The task is to locate the strain along [100] under uniaxial stress for which the mean nearest-neighbour distance of AlGaB2N4 (Amm2) equals 1.7069 Å, with a tolerance of 0.0004 Å. All runs use vdW-DF-cx in SIESTA 5.4.2. Runs can be carried out at -1, 0, +1 and +2 %, and at no other settings.

At 0 %, the initial calculation yields 1.7019 Å.

Given that stretching a crystal usually moves its atoms apart, and that the present value is too low, the setting +2 % follows. Its result is 1.7068 Å.

The result is close enough to the target value of 1.7069 Å, so the search ends after two runs.